Search over biaxial strain in the (100) plane for a target in-plane stress in Mg2ZnO3 (I4/mmm)

For Mg2ZnO3 (I4/mmm), we vary the biaxial strain in the (100) plane until the in-plane stress matches 1.79 GPa within 0.30 GPa. All runs use MACE-MPA-0 in MACE. The available settings are limited to -1, -0.5, +0.5 and +1 %.

The search begins at +1 %, which gives 3.23 GPa. We know that more stretching needs more tensile stress. As the present value is too high, the search continues with −0.5 % and obtains −1.67 GPa.

The last two runs define a straight line that meets the target at about +0.56 %. We therefore calculate at +0.5 %, the nearest option, which gives 1.64 GPa. The search therefore ends after three runs, since the result falls within the tolerance.